Search log for AlBN2 (R3m): which biaxial strain in the (0001) plane gives a density of 3.402 g/cm³, with a tolerance of 0.006 g/cm³? Each point is a PET-MAD-S 1.6 calculation in UPET. Of all possible settings, only -1, -0.5, 0, +0.5 and +1 % can be used in a run.

A first run is made at 0 % and gives 3.344 g/cm³.
Result too low at this point. It is known that stretching a crystal usually lowers its density. Following that, -0.5 % was tried and gave 3.374 g/cm³.
The target should fall at about -0.97 %, going by a straight line through the last two runs. -1 % is the nearest available choice and gives 3.404 g/cm³.
That is within tolerance, so the search stops here.